For Si (diamond), the goal is a Young's modulus of 134.69 GPa within 3.00 GPa, and PBE calculations in GPAW 26.7.0 are used to find the share of Si replaced by Ge that achieves it. Runs were possible at 0, 25, 50, 87.5 and 100 % and at no other settings, which limits the question to these points.

The first run, at 0 %, gives 151.16 GPa. With the first run at a limit of the range and its value too high, the search could move in one direction only. It turned next to 25 %, and the result was 142.12 GPa. The straight line through the two latest points crosses the target at about 46 %, and the nearest available setting, 50 %, yields 133.72 GPa. The result falls within the tolerance, which ends the search after three runs.